I wanted to find which of 13 crystals that contain cadmium has a bulk modulus of 65 GPa, within 1 GPa, calculating the bulk modulus for one candidate at a time with PET-MAD-S 1.6 in UPET. Earlier calculations provide the volume per atom for all candidates. I list them here.

| candidate | structure | volume per atom (Å³) |
|---|---|---|
| MgZnCd2TeS3 | Pm | 25.42 |
| CdZnS2 | Pmc2_1 | 22.30 |
| CdSnAs2 | I-42d | 28.37 |
| RbYCdN2 | P-4m2 | 23.71 |
| CdHg2Te3 | P3m1 | 35.41 |
| Ba3CdSiGe4 | Cm | 27.39 |
| InCd2SbS4Br2 | Cm | 26.98 |
| YCd | CsCl type | 26.11 |
| Cd2SbI | P4/mmm | 29.06 |
| Cd6SeS5 | P3m1 | 25.90 |
| MgCd3O4 | Pm-3m | 12.35 |
| La2MgCdAg4 | P4/mmm | 23.32 |
| CdSn2Pb3S6 | Pm | 25.16 |

Among crystals that contain cadmium, earlier results indicate that a larger volume per atom usually comes with a lower bulk modulus. This tells me which candidate to try.

Starting candidate: MgCd3O4, result 148 GPa. The result is above the target. Next came YCd, with a larger volume per atom of 26.11 Å³, which gave 65 GPa. This crystal is the one I was looking for.